Choosing among crystals that contain zirconium to match a set density of states near the Fermi level

The question here is which of 8 crystals that contain zirconium has a density of states near the Fermi level of 0.69 states/eV per atom, to within 0.02 states/eV per atom. We calculate the density of states near the Fermi level for one candidate at a time with PBEsol in VASP. Earlier calculations provide the volume per atom for every candidate, shown here.

```
candidate          volume per atom (Å³)
Zr2Hf2NbN5 (R-3m)                11.352
ZrW3N4 (C2/m)                    10.560
Zr2AgC (P6_3/mmc)                16.820
Zr2Zn (I4/mmm)                   19.712
ZrTiV2N4 (Pmm2)                   9.591
ZrVNiSi2 (I-4m2)                 14.471
ZrNb2 (I4/mmm)                   18.992
ZrV2Si2 (I4/mmm)                 14.937
```

Previous results for crystals that contain zirconium point to a trend: a larger volume per atom mostly comes with a higher density of states near the Fermi level. The search follows this trend.

1. The search begins with Zr2Zn, giving 1.08 states/eV per atom.
2. Since the value is too high, a crystal with a smaller volume per atom comes next. That is ZrV2Si2, at 14.937 Å³, and it yields 0.54 states/eV per atom.
3. The linear estimate from the last two results is a volume per atom of about 16.263 Å³. The closest remaining candidate is Zr2AgC, at 16.820 Å³, which gives 0.81 states/eV per atom.

Outcome: no match. The volume per atom being sought should lie between 14.937 Å³ and 16.820 Å³, judging by the results and the rule behind the search, yet no untried candidate has a volume per atom in that interval. The best we managed was 0.81 states/eV per atom, for Zr2AgC.